## BaAg2GeS4 (I-42m): adjusting share of S replaced by Se to reach a chosen density

At which share of S replaced by Se does BaAg2GeS4 (I-42m) have a density of 5.1 g/cm³, within 0.1 g/cm³? We answer this question with PBEsol calculations in VASP 6.6.1. Only the settings 0, 25, 50, 75 and 100 % are open to us for calculations.

We start at 25 % and obtain 5.3 g/cm³.

Because the result is too high and one run gives no direction, we add a run at 0 %, which yields 5.1 g/cm³.

This lies within the tolerance of the target, so the search ends after two runs.